There are 12 candidates, all crystals of space group R-3m. The goal is a c-axis phonon-limited resistivity at 300 K of 50 μΩ cm, with a tolerance of 2 μΩ cm. Calculations use r2SCAN in the unnamed code, one crystal at a time.

Earlier calculations supply the Fermi velocity for each candidate. The table below gives them.

| candidate | mean Fermi velocity (×10⁵ m/s) |
|---|---|
| V2AlC | 2.489 |
| TiNbC2 | 6.501 |
| Hf2AlC | 6.052 |
| LaZrN2 | 7.373 |
| Ti2AlN | 3.542 |
| PtIr | 5.076 |
| Li | 8.519 |
| IrRu | 7.226 |
| ScZrN2 | 8.157 |
| YZrN2 | 8.392 |
| Ti2C | 2.990 |
| Sc2GeSe | 5.574 |

For crystals of space group R-3m, Fermi velocity and c-axis phonon-limited resistivity at 300 K tend to move in opposite directions. Earlier results show a higher Fermi velocity mostly paired with a lower c-axis phonon-limited resistivity at 300 K. This steers the choice. The search starts with LaZrN2. The result is 23 μΩ cm. Too low. Ti2AlN, with a lower Fermi velocity of 3.542 ×10⁵ m/s, comes next. It yields 23 μΩ cm. The result is too low. Next is V2AlC, with a lower Fermi velocity (2.489 ×10⁵ m/s). It gives 51 μΩ cm. This is the crystal sought. The search ends.